### The band gap across crystals that contain oxygen and the search for a chosen value

Among 16 crystals that contain oxygen, the search is for a crystal with a band gap of 2.028 eV, within 0.100 eV, and the candidates are taken one by one and calculated with PBEsol using VASP 6.6.1.

The table below gives the formation energy of the candidates, taken from earlier calculations.

| candidate | formation energy (eV/atom) |
|---|---|
| Sr3HfGeO7 (I4mm) | -2.92 |
| HfV3O8 (P2/m) | -2.69 |
| MgFeO3 (R-3) | -1.91 |
| MgZn2O3 (C2) | -1.89 |
| VAgSeO (Pmm2) | -0.78 |
| SrTiSnPbO6 (Pmmm) | -2.36 |
| Fe4Co4CO (Pmmm) | -0.04 |
| TiNb2MoO8 (Pmmm) | -2.58 |
| Zr2TiSnO8 (C222) | -2.95 |
| Ca3MgCdO5 (Imm2) | -2.58 |
| Na2LaNdO4 (I-4m2) | -2.73 |
| Ta3NbN4O4 (Cm) | -1.96 |
| ZnAlInO4 (Imma) | -2.10 |
| In2AgAuO4 (P-6m2) | -1.07 |
| SrCaFe2O4 (P4/mmm) | -2.07 |
| TaNb3O10 (Cm) | -2.79 |

Among crystals that contain oxygen, a higher formation energy has mostly gone together with a smaller band gap in earlier results, which provides a guide for the search.

Starting with SrTiSnPbO6, the calculation gives a band gap of 2.689 eV.

The result is too high, so a candidate with a higher formation energy is needed, and MgFeO3, at -1.91 eV/atom, gives 0.000 eV.

A straight line through the last two results puts the target at a formation energy of about -2.25 eV/atom. Among the remaining candidates, ZnAlInO4 comes nearest, with -2.10 eV/atom, and it gives 2.107 eV.

This time the result, 2.107 eV for ZnAlInO4, meets the target, and three runs were needed in all.